### Pt4Ir (I4/m): finding the right share of Pt replaced by Ga for a target density of states near the Fermi level

Looking for the share of Pt replaced by Ga that puts the density of states near the Fermi level of Pt4Ir (I4/m) at 1.266 states/eV per atom to within 0.020 states/eV per atom, using rev-vdW-DF2 calculations in CP2K 2026.2. The crystal structures were relaxed beforehand with PBE. The available settings are limited to 0, 4.17, 6.25 and 25 %, and the answer must be sought among these.

First run at 25 %: 0.966 states/eV per atom. Since the first run already used an extreme setting and its value was too low, the search can only move one way. 6.25 % is next and gives 1.276 states/eV per atom. That is within the tolerance, so the search stops here after two runs.